We search for the biaxial strain in the (0001) plane at which the volume per atom of ScGa2InO6 (R3) reaches 11.51 Å³ within 0.02 Å³, computing each run with PBE in ABINIT 10.8.3. Runs are possible only at 0, +0.8, +1.6 and +2.4 %, and the search therefore stays within this set.

At 0 %, the first calculation yields 11.29 Å³.

So far the value is too low. We know that stretching a crystal usually gives it more volume. The next run therefore uses +1.6 % and returns 11.50 Å³.

This lies within the tolerance, and the search ends after two runs.